Calculations with EAM, performed in LAMMPS 22 Jul 2025, are used to locate the share of Mg replaced by Ag at which Mg (hcp) has a distance to the site's neighbours of 3.140 Å, within 0.001 Å. Calculations are available only at the following settings: 0, 2.78, 4.17 and 6.25 %.

Starting at 6.25 % gives a value of 3.137 Å. With the extreme setting of the first run giving too low a result, every remaining candidate lay on a single side of it. Of these, 2.78 % was tried next, and the calculation returned 3.144 Å.

On a linear estimate from the last two runs, the target lies near 4.8 %. The nearest setting on offer is 4.17 %, with a result of 3.140 Å. The result falls within the tolerance, which concludes the search.